The question now is which of 11 crystals that contain indium has a band gap of 0.168 eV, to within 0.040 eV. I calculate the band gap with PBE in FLEUR, one candidate at a time. Before these calculations, the structures had been relaxed with another method, namely PBEsol. Each candidate comes with a known mean atomic mass, given in this table.

```
candidate            mean atomic mass (u)
Mg4Al3In (R-3m)                      36.6
ScIn3O6 (R3)                         48.5
NbInPb2O6 (P4/mmm)                   71.8
InAgPt2 (P4/mmm)                    153.2
AlInSe3 (R32)                        75.7
GaInN2 (R3m)                         53.1
Ba2NbInO6 (P4/mmm)                   57.8
Al2In2SbP3 (Amm2)                    62.3
In2SbN (P-4m2)                       91.4
ZnInCdNi (P4mm)                      87.8
In2Ag2Au3Bi3 (C2/m)                 166.3
```

I rely on a pattern seen earlier for crystals that contain indium: those with a higher mean atomic mass mostly show a smaller band gap.

1. My first choice is NbInPb2O6, with a result of 0.978 eV.
2. Since the value lies above the target, I choose a crystal with a higher mean atomic mass. This is In2SbN (91.4 u), which gives 0.000 eV.
3. Drawing a straight line through the two latest points, I expect the target at a mean atomic mass of about 88.0 u. I take ZnInCdNi, at 87.8 u, the nearest one left, and obtain 0.000 eV.
4. The value falls short, so I look for a lower mean atomic mass and pick AlInSe3, at 75.7 u. Its result is 0.195 eV.

That is within the tolerance, so this is the crystal I was looking for.